## Finding the pressure that gives Si4Ge2SnC3 (R3m) the wanted lattice parameter c

We looked for the pressure at which the lattice parameter c of Si4Ge2SnC3 (R3m) comes to 43.882 Å, give or take 0.020 Å. All runs were done with PBEsol in VASP. The available runs cover 0, 1.5, 3 and 4.5 GPa, and nothing in between or beyond.

At 0 GPa, the first result is 44.040 Å.

The value so far is too high. Since pressure usually shortens the lattice parameters, the next setting to try is 3 GPa, which gives 43.830 Å.

With the target between the values at 0 GPa and 3 GPa, the next run goes to 1.5 GPa and comes out at 43.928 Å.

The results for 1.5 GPa and 3 GPa bracket the target of 43.882 Å, and there is no setting between them. Neither is within the tolerance, so the search stops without a match. The nearest result is 43.928 Å, from 1.5 GPa. Connecting the two results by a straight line, the target is met at about 2.2 GPa.